At which pressure does the density of Zr5TaC4 (P3m1) reach 7.670 g/cm³, within 0.010 g/cm³? This is answered here by calculations with PET-OMAD-S in UPET. For reference, the available settings are 0, 1.5, 3 and 4.5 GPa, and no others.

At 0 GPa, the first calculation yields 7.508 g/cm³. The value so far is too low. Since pressure raises the density, the next run moves to 3 GPa, which gives 7.664 g/cm³. That is close enough to the target of 7.670 g/cm³, and the search stops here.